**Biaxial strain in the (010) plane needed for a given minimum direct gap in Si2GeN4 (Pm)**

For Si2GeN4 (Pm), the biaxial strain in the (010) plane is sought at which the minimum direct gap comes to 4.656 eV (within 0.020 eV). The runs use GFN1-xTB in tblite 0.8.0. The accessible settings are limited to -2.25, -1.5, -0.75 and 0 %.

The search starts at 0 %, which gives 4.178 eV.

Since the first run sat at one end of the range and came out too low, only the settings on the opposite side are left. -0.75 % is next and gives 4.389 eV.

By a straight line through the last two points, the target lies at about -1.70 %. -1.5 % is nearest and gives 4.552 eV.

Drawing a straight line through the last two results puts the target near -1.98 %. The run at -2.25 %, the nearest setting, gives 4.656 eV.

That is within the tolerance. The search stops here, after four runs.